The task is to pick out, from 12 films that contain phosphorus, one with a band gap of 1.671 eV within 0.080 eV. The candidates are calculated singly with LDA in the unnamed plane-wave code.

Earlier calculations already give the mean nearest-neighbour distance of each candidate, listed below.

```
candidate          crystal structure                    film  mean nearest-neighbour distance (Å)
CaMn2AsP(11-20)                 P3m1                   3.7 Å                                 2.35
GaAlP2(11-20)                   P3m1                   3.8 Å                                 2.27
Al2GaP3(11-20)                  P3m1                   7.7 Å                                 2.32
Ta2AsP(010)                     Imm2                  10.1 Å                                 2.49
BP(11-20)                   wurtzite                   9.5 Å                                 1.89
Ta10Bi2As3P5(010)                  –  8 Å, Bi at the surface                                 2.54
AlInP2(11-20)                    R3m                   4.0 Å                                 2.35
InP(10-10)                  wurtzite                  10.7 Å                                 2.48
Ta10Sb2As3P5(010)                  –  8 Å, Sb at the surface                                 2.53
YP(001)                    rock salt                  14.0 Å                                 2.75
Ga5AsP2N2(11-20)                 R3m                   7.2 Å                                 2.07
Ga2AsP(11-20)                    R3m                   9.7 Å                                 2.34
```

We lean on earlier results for films that contain phosphorus, in which a larger mean nearest-neighbour distance mostly goes together with a smaller band gap.

First up is GaAlP2(11-20), with a band gap of 1.963 eV. That is too high, so we moved to a crystal with a larger mean nearest-neighbour distance: CaMn2AsP(11-20), at 2.35 Å. It gives 0.000 eV. A straight line through the last two results puts the target at a mean nearest-neighbour distance of about 2.28 Å. Of the candidates left, Al2GaP3(11-20) comes closest, with 2.32 Å, and it gives 1.215 eV. The search ends here without a match. Going by the results so far and the rule that guided the search, the crystal we want should have a mean nearest-neighbour distance between 2.27 Å and 2.32 Å, but none of the untried candidates falls in that range. The closest result came from GaAlP2(11-20), at 1.963 eV.